**Minimum direct gap of BiCl3 (single layer) as a function of biaxial strain in its plane**

Which biaxial strain in its plane gives BiCl3 (single layer) a minimum direct gap of 3.59 eV, within 0.01 eV? Runs with PBE in FLEUR settle it. All geometries come from an earlier relaxation with PBEsol. The available settings are -2.4, -1.2, 0, +1.2 and +2.4 %, and no others can be run.

A run at −1.2 % yields 3.53 eV. The result is too low, and a single run cannot tell which way to move. At −2.4 % it is 3.59 eV. The result lies within the tolerance, so no further run is needed.